# Searching among crystals that contain germanium for a prescribed volume per atom

Calculations with SevenNet-l3i5 in SevenNet are performed on one candidate at a time to find which of 9 crystals that contain germanium has a volume per atom of 26.896 Å³, within 0.300 Å³.

For all candidates the mean atomic mass is available beforehand, as given below.

```
candidate           mean atomic mass (u)
GeSb2Se4 (I-4m2)                   90.29
Cr2MoGe6 (C222)                    70.64
Cu2HgGeS4 (I-42m)                  66.07
Cu2AgGe (Pm)                       76.90
MnFe2CoGe2 (P3m1)                  61.80
MgCo6Si4Ge2 (P3m1)                 48.88
SiGeN2O (Cc)                       28.95
ZnCdGeSnO6 (R3)                    46.51
RuGe3O8 (Immm)                     37.25
```

The choice of candidates was guided by earlier results for crystals that contain germanium, according to which those with a higher mean atomic mass mostly show a larger volume per atom.

Calculation of Cr2MoGe6 as the first candidate yields 14.797 Å³.

The result lies below the target. Accordingly, GeSb2Se4, whose mean atomic mass of 90.29 u is higher, is calculated next and gives 26.726 Å³.

This crystal meets the target within the tolerance and is thus the one being looked for.